## Lattice parameter a of Zn2GeSbP (P4mm) as a function of pressure

Calculations with MACE-MPA-0 in MACE 0.3.16 were used to find the pressure giving Zn2GeSbP (P4mm) a lattice parameter a of 3.76 Å, within 0.01 Å. No runs were possible between or beyond the listed settings, which were 0, 1.5, 3 and 6 GPa.

The search began at 3 GPa, which gave 3.85 Å. With the value so far too high, the search moved to the side indicated by the physics, because pressure usually shortens the lattice parameters. The run at 6 GPa gave 3.76 Å. With this the target was reached within the tolerance. The search took two runs in total.